We look for the pressure that brings the minimum direct gap of CaC2 (I4/mmm) to 2.370 eV within 0.020 eV, calculating with r2SCAN in GPAW. The geometries come from a prior relaxation with PBEsol, a method other than the one used for the properties. Calculations are available only at the following settings: 0, 2, 4, 6 and 8 GPa.

A first calculation at 0 GPa returns 2.616 eV. The value obtained at the extreme setting used first is too high. This leaves only the settings on one side to be examined, beginning with 4 GPa, for which the calculation gives 2.441 eV.

The last two runs, joined by a straight line, point to roughly 5.6 GPa. The closest setting that can be used is 6 GPa, and it yields 2.365 eV. With this the target of 2.370 eV is met within the tolerance, and the search is complete.